**Selecting one of the crystals that contain calcium by its bulk modulus**

Which of 9 crystals that contain calcium has a bulk modulus of 79.56 GPa, within 3.00 GPa? The bulk modulus is calculated for one candidate at a time, with PET-OMat-S in UPET 0.3.1. The volume per atom of every candidate is known from earlier calculations. It is listed in the following table.

| candidate | volume per atom (Å³) |
|---|---|
| CaLi3MnAs3 (R-3) | 19.77 |
| CaCrB2O6 (R-3) | 10.53 |
| CaLiP (P-62m) | 19.47 |
| CaAg (CsCl type) | 25.75 |
| Ca3LaIn4 (I-4m2) | 29.54 |
| Ca4Sc2Mn2O11 (P4/mmm) | 12.37 |
| BaCaLi2As2 (P-3m1) | 23.94 |
| CaTe (rock salt) | 32.76 |
| Ca4IBr7 (Cm) | 35.46 |

In crystals that contain calcium, the volume per atom and the bulk modulus mostly move in opposite directions, as earlier results show. Those with a larger volume per atom thus tend to have a lower bulk modulus. This guided the search.

1. The first calculation, for Ca4IBr7, gives 23.83 GPa.
2. The value is too low. The search moves to a smaller volume per atom. BaCaLi2As2, with 23.94 Å³, gives 40.27 GPa.
3. The result is below the target. So the next candidate has a smaller volume per atom: Ca4Sc2Mn2O11, at 12.37 Å³. It gives 132.67 GPa.
4. A straight line through the two latest results points to a volume per atom near 19.02 Å³. CaLiP has a volume per atom of 19.47 Å³, the closest among those left. The result is 49.38 GPa.

Of the values computed in four runs, the one for CaLiP (49.38 GPa) came closest. By those results and the search rule, the wanted crystal should have a volume per atom between 12.37 Å³ and 19.47 Å³. No untried candidate falls there, so the search ends without a result.